Which of 15 films that contain nitrogen has a work function of 4.029 eV, within 0.080 eV? The work function is determined for one candidate at a time with VASP 6.6.1 using PBEsol.

The table below lists the mean nearest-neighbour distance of each candidate, taken from earlier calculations.

```
candidate          crystal structure                   film  mean nearest-neighbour distance (Å)
GeSn2N4(010)                  P2_1/m                  5.0 Å                               1.9005
HfN(110)                   rock salt                  8.0 Å                               2.1543
Ta2WN3(10-10)                      –  9 Å, N at the surface                               2.0135
NbVN2(100)                      Imm2                  5.7 Å                               2.0158
TiNbCN(110)                   P4/mmm                  8.7 Å                               2.0755
HfTi2N3(110)                  I4/mmm                  8.7 Å                               2.0558
Hf3CN2(10-10)                 P6_322                  4.7 Å                               2.1108
ScInN2(010)                     C2/m                  8.1 Å                               2.1740
Zr4CN(010)                      Cmmm                  7.7 Å                               2.2348
ZrTaN(100)                    P4/nmm                  6.2 Å                               2.0938
LuSc2N3(10-10)                 P-3m1                  8.4 Å                               2.0798
Ti2CN(10-10)                    R-3m                  5.2 Å                               1.9450
Zr3Hf3SiC2N3(010)                 Cm                  5.0 Å                               2.1452
Zr2HfN3(110)                  I4/mmm                  4.5 Å                               2.1963
HfTaCN(11-20)                    R3m                  6.3 Å                               2.1052
```

For films that contain nitrogen, earlier results show that the mean nearest-neighbour distance and the work function mostly move in opposite directions, with a larger mean nearest-neighbour distance usually coinciding with a smaller work function, and the search made use of this.

The first calculation, for Zr4CN(010), returns 3.252 eV.

Since the target is undershot, the next candidate is Zr3Hf3SiC2N3(010), whose mean nearest-neighbour distance is smaller at 2.1452 Å, and it returns 3.276 eV.

Because the last value is too low, HfTi2N3(110) is chosen next for its smaller mean nearest-neighbour distance of 2.0558 Å, yielding 2.542 eV.

Contrary to the guiding rule, the result for HfTi2N3(110) lies further from the target, so factors other than the mean nearest-neighbour distance also play a part. As the result falls short of the target, the search turns to a crystal with a smaller mean nearest-neighbour distance, namely GeSn2N4(010) (1.9005 Å), and obtains 5.734 eV.

On a linear estimate from the two latest results, the target corresponds to a mean nearest-neighbour distance of roughly 1.9835 Å, so Ta2WN3(10-10) (2.0135 Å), the closest of those left, is calculated next and yields 4.667 eV.

The value lies above the target, which points to a candidate whose mean nearest-neighbour distance is larger. For NbVN2(100), with 2.0158 Å, the result is 4.082 eV.

The crystal thus satisfies the requirement, and the search concluded after six runs.